Exercise: the strain along [110] under uniaxial stress that gives Na4MgTe2Cl2 (I4/mmm) a chosen minimum direct gap

Exercise: at which strain along [110] under uniaxial stress does the minimum direct gap of Na4MgTe2Cl2 (I4/mmm) reach 1.20 eV, within 0.01 eV? Calculations with PBE in CP2K answer this. The available settings are limited to -2.25, -1.5, -0.75 and 0 %.

We begin at 0 % and obtain 1.33 eV.

Result of the first run: too high, at the end of the range. Hence the search continues on the one remaining side, with -0.75 %, which gives 1.26 eV.

By a straight line through the last two runs, the target lies at about -1.39 %. Running -1.5 %, the closest available, yields 1.20 eV.

This lies within the tolerance, so the search ends after three runs.